This workflow looks for the strain along [001] under uniaxial stress that brings the volume per atom of TaCo2 (cubic Laves) to 13.16 Å³, allowing a deviation of 0.01 Å³, and answers the question with EAM calculations in LAMMPS. Calculations are limited to a fixed set of settings, namely 0, +1.2, +2.4 and +3.6 %.

The search begins at 0 %, where the calculation gives 13.02 Å³. The value obtained so far is too low. Because stretching a crystal usually gives it more volume, the search moves to +1.2 %, which gives 13.07 Å³.

Following a straight line through the previous two runs, the target should lie near +3.4 %. The nearest setting that can be used is +3.6 %, and it yields 13.16 Å³. With this, the target of 13.16 Å³ is met within the tolerance, and no further runs are needed.